### Search over biaxial strain in the (0001) plane for a wanted density of SiO2 (P3_221)

The aim of this search is to find the biaxial strain in the (0001) plane at which the density of SiO2 (P3_221) reaches 2.451 g/cm³, within 0.007 g/cm³. Each setting is checked by a calculation with PET-OMat-S in UPET. Runs are possible only at the following settings: 0, +1.2, +2.4 and +3.6 %.

Starting at 0 %, the workflow obtains 2.502 g/cm³.

The latest result is too high. The next setting is taken from the side indicated by the fact that stretching a crystal usually lowers its density, so the search proceeds to +1.2 %, where the value is 2.453 g/cm³.

The result is within the tolerance, so the workflow accepts it and stops the search.